## Biaxial strain in the (001) plane and the mean nearest-neighbour distance of Al2SbAs (P-4m2)

The aim was to find the biaxial strain in the (001) plane at which the mean nearest-neighbour distance of Al2SbAs (P-4m2) reached 2.5499 Å, within 0.0020 Å. Each run was a PBE calculation in GPAW 26.7.0. Only -2, -1, 0, +1 and +2 % were available as settings for the runs.

At 0 %, the first result was 2.5587 Å.

At this point the result was too high. It is known that stretching a crystal usually moves its atoms apart, so the search moved to -2 %. This gave 2.5393 Å.

The straight line through the two latest points met the target at about -0.9 %. At -1 %, the nearest available setting, the result was 2.5490 Å.

Since this lay within the tolerance, the search was complete.